Here the task is to find the number of layers that brings the band gap of SnS2 (P6_3mc) to 1.020 eV, with a tolerance of 0.020 eV. The runs are done with LDA in GPAW. For the structures I relied on a prior relaxation with PBE+D3(BJ), a separate method from the one behind these numbers. Runs are possible at 1, 2, 3 and 5 layers, and at no other settings.

At 1 layer I obtain 1.397 eV.
My first run used a setting at one end of the range, and the value came out too high. That leaves settings on one side only, so I try 2 layers next, which gives 1.270 eV.
Right direction, too small a step. Moving on to 3 layers, I find 1.157 eV.
The value moved towards the target without reaching it, so I go further, to 5 layers. It gives 1.019 eV.
This is close enough to the target of 1.020 eV, and the search ends after four runs.

The table below lists all the runs I have just described, in the order in which I made them.

| layers | band gap (eV) |
|---|---|
| 1 | 1.397 |
| 2 | 1.270 |
| 3 | 1.157 |
| 5 | 1.019 |